Among 14 crystals of space group I4_1/amd, we look for one with a density of 4.5 g/cm³, within 0.5 g/cm³, calculating the density with PBE in the unnamed code for one candidate at a time.

The mean atomic mass of each candidate is already available, as the following table shows.

```
candidate  mean atomic mass (u)
Rh                        102.9
Zn2Se                      69.9
Br                         79.9
Cs                        132.9
In2P                       86.9
B                          10.8
W                         183.8
CaGeH4                     19.5
ZnC2                       29.8
Os2Si                     136.2
SnH2                       40.2
Be2Si                      15.4
BiVO4                      54.0
VSi2                       35.7
```

In earlier results for crystals of space group I4_1/amd, candidates with a higher mean atomic mass mostly also had a higher density, so we let the mean atomic mass steer the search.

Calculating VSi2 first, we find a density of 3.9 g/cm³.

This is too low, so we turn to a crystal with a higher mean atomic mass: SnH2, whose mean atomic mass is 40.2 u. It gives 4.7 g/cm³.

This is within the tolerance of the target value, so this crystal is the one we were looking for, found after two runs.